Which of 15 films with (010) faces has an ionisation energy of 7.87 eV, within 0.10 eV? We calculate the ionisation energy with HSE06@PBE in GPAW, one candidate at a time. The crystal structures come from an earlier relaxation with PBEsol. The following table collects the band gap of the candidates, as earlier calculations give it.

```
candidate        crystal structure                   film  band gap (eV)
ZnBeTeS(010)                    Cm                  9.7 Å           2.85
Ga3InAs2P2(010)                 Cm                  6.0 Å           0.93
MgCd2HgSe4(010)                 Cm                  6.4 Å           2.31
ZrGeO4(010)                   Cmmm                 13.4 Å           3.10
Al2GaIn2P5(010)                 Cm                  6.0 Å           1.25
RbK5Cl6(010)                  C2/m                  6.7 Å           5.36
BiSbSe3(010)                    Cc                 11.2 Å           1.49
AlIn2N3(010)                  Imm2                 20.3 Å           1.55
PbCO3(010)                    Pnma                  5.2 Å           5.50
NbGaO4(010)                   Cmmm                 13.4 Å           3.85
Y2Si2O7(010)                P2_1/c                 10.8 Å           5.90
ZrSiN2F2(010)                    –  7 Å, F at the surface           4.07
Li2AlGaO4(010)                C2/m                  7.1 Å           4.34
Sr3As4(010)                   Fdd2                 13.3 Å           1.19
IrSbTe(010)                 Pca2_1                 12.8 Å           0.91
```

The choice follows a trend from earlier results for films with (010) faces: those with a larger band gap mostly have a higher ionisation energy. A first calculation for ZrSiN2F2(010) yields 6.73 eV. The value falls short, so the search moves to a larger band gap. PbCO3(010), at 5.50 eV, returns 7.89 eV. This value meets the target of 7.87 eV, so the search has found its crystal.